# Searching crystals of space group R3 that contain oxygen for a target band gap

The goal is a band gap of 1.095 eV, within 0.200 eV, among 11 crystals of space group R3 that contain oxygen. Each candidate is calculated in turn, using TPSS in VASP. Prior to these calculations, each structure was relaxed using PBEsol.

The candidates and their known mean atomic masses are as follows.

| candidate | mean atomic mass (u) |
|---|---|
| HfFe2PbO6 | 59 |
| CaTiFe2O6 | 30 |
| HfZn2GeO6 | 48 |
| ScAl2InO6 | 31 |
| SrTiFe2O6 | 34 |
| Li2TaNbO6 | 38 |
| ScAlO3 | 24 |
| BaTiFe2O6 | 39 |
| Mg2TaMoO6 | 42 |
| Li2TaPO6 | 32 |
| YAl3O6 | 27 |

The choice is guided by earlier results for crystals of space group R3 that contain oxygen: where the mean atomic mass is higher, the band gap is mostly smaller.

Starting from Li2TaPO6, the calculated band gap is 3.841 eV.

With the result too high, we turn to HfZn2GeO6, which has a higher mean atomic mass (48 u). Result: 2.912 eV.

Too high. Moving to a higher mean atomic mass, we try HfFe2PbO6 (59 u) and get 1.004 eV.

With this result, the crystal that was looked for is found after three runs.